For SiGe (Pmma), which strain along [001] under uniaxial stress brings the volume per atom to 21.204 Å³, give or take 0.009 Å³? We find out by running PET-MAD-S 1.6 in UPET. Only the settings -2.4, -1.6, -0.8 and 0 % can actually be computed here.

Starting at −1.6 %, we obtain 21.266 Å³. So far the result is too high. We know that stretching a crystal usually gives it more volume. That points us to −2.4 %, and this run gives 21.201 Å³. This is within the tolerance, and no further runs are needed. If we interpolate between the runs, the value hits 21.204 Å³ exactly at roughly −2.363 %.